The question here is at which strain along [11-20] under uniaxial stress the density of GeBi2Sb2Te7 (P-3m1) reaches 7.025 g/cm³, within 0.008 g/cm³. We answer it with calculations using rev-vdW-DF2 in Quantum ESPRESSO. Keep in mind that runs exist for -3, -1.5, 0, +1.5 and +3 % only.

The first run, at 0 %, gives 6.947 g/cm³. We know that stretching a crystal usually lowers its density. With the value too low, the next run uses −1.5 % and gives 6.988 g/cm³.

A straight line through the two latest points meets the target at roughly −2.9 %, so the next run is at the nearest available setting, −3 %. It yields 7.030 g/cm³. The result lies within the tolerance, and no further runs are needed.